The goal is to find which of 14 crystals that contain tantalum has a formation energy of -1.2103 eV/atom, within 0.1000 eV/atom. The formation energy is calculated with PBEsol in Quantum ESPRESSO, one candidate at a time.

The mean atomic mass does not need to be calculated. The table lists it for every candidate.

| candidate | mean atomic mass (u) |
|---|---|
| Ba2TaAlO6 (Fm-3m) | 57.86 |
| ZrTaCN (R3m) | 74.55 |
| TaNb5Co2S12 (P321) | 57.40 |
| Ta3W3N4 (P4mm) | 115.04 |
| TaWC2 (P-6m2) | 97.20 |
| Ta2V (I4/mmm) | 137.61 |
| TaWMoN3 (P3m1) | 83.79 |
| Li4TaNb3O12 (R3) | 33.97 |
| TaVIr (Pnma) | 141.37 |
| Ta2NbGe6 (C222) | 98.95 |
| TaFe2 (cubic Laves) | 97.55 |
| TaCdSbO6 (F-43m) | 56.79 |
| TaAl (WC type) | 103.97 |
| TaNi3 (I4/mmm) | 89.26 |

The choice of candidate follows earlier results. For crystals that contain tantalum, the mean atomic mass and the formation energy mostly rise together.

I started with TaCdSbO6. The calculation gives -1.7744 eV/atom. Since the value is too low, the search moves to a higher mean atomic mass. The next candidate is ZrTaCN, with 74.55 u. It gives -1.2448 eV/atom. This crystal meets the target. No further candidates need to be checked.